## Biaxial strain in the (0001) plane and the volume per atom of NbMoCN (P3m1)

We seek the biaxial strain in the (0001) plane for which the calculated volume per atom of NbMoCN (P3m1) equals 10.30 Å³ within 0.04 Å³. All runs use AM05 in Quantum ESPRESSO 7.5. Runs can be carried out at -2.4, -1.2, 0, +1.2 and +2.4 %, and at no other setting.

Starting at 0 %, the calculation gives 10.46 Å³. The value so far is too high. Since stretching a crystal usually gives it more volume, the next setting is −2.4 %, which gives 10.08 Å³.

From a linear estimate based on the last two runs, the target should be reached at roughly −1.0 %. The nearest available setting is −1.2 %, so the next run is made there. It gives 10.27 Å³. This agrees with the target of 10.30 Å³ to within the tolerance, which ends the search after three runs.